### Finding the biaxial strain in the (0001) plane that gives Al3InN4 (P3m1) a target in-plane stress

We search for the biaxial strain in the (0001) plane that brings the in-plane stress of Al3InN4 (P3m1) to −8.1 GPa ± 0.7 GPa. All runs use PBEsol in VASP 6.6.1. Runs are possible only at -2, -1, +1 and +2 %.

A first calculation at +2 % yields 6.8 GPa.

The last result is too high, and more stretching needs more tensile stress. The next setting is −1 %. It yields −3.9 GPa.

Drawing a straight line through the last two results gives about −2.2 %. At −2 %, the nearest setting, the result is −8.0 GPa.

This lies within the tolerance. The search stops here, after three runs.